### What pressure gives TiSi2 (Fddd) the lattice parameter c we are after

The question was at which pressure the lattice parameter c of TiSi2 (Fddd) reaches 8.4430 Å, to within 0.0080 Å. I've tried to answer it with SevenNet-l3i5 calculations in SevenNet 0.13.0. We can run at 0, 4, 8, 12 and 16 GPa, but not at anything in between or beyond those.

The first run, at 0 GPa, gave 8.5649 Å. Because pressure usually shortens the lattice parameters, a value that is too high tells you which side of the range to search. I therefore went to 4 GPa and got 8.5194 Å. A straight line through the last two runs reaches the target at about 10.7 GPa. The nearest available setting is 12 GPa, which gave 8.4395 Å. This meets the target of 8.4430 Å. The answer is therefore 12 GPa, with 8.4395 Å, found in three runs.